Calculations with PET-OMat-S+D3(BJ) in UPET determine at which pressure the volume per atom of Si4GeSnO12 (C2) reaches 12.8 Å³ within 0.1 Å³. Runs exist for 0, 2, 4 and 8 GPa and for no other setting.

The calculation at 0 GPa comes first and gives 13.5 Å³. The result is too high. It is known that pressure lowers the volume per atom, which points to 4 GPa. The run at 4 GPa gives 12.3 Å³. From a straight line through the last two results, the target lies at about 2.3 GPa. We run at 2 GPa, the nearest setting available, and obtain 12.8 Å³. This is within tolerance: 2 GPa gives 12.8 Å³, found in three runs.

The runs described above are summarized in the following table, in order of execution.

| pressure (GPa) | volume per atom (Å³) |
|---|---|
| 0 | 13.5 |
| 4 | 12.3 |
| 2 | 12.8 |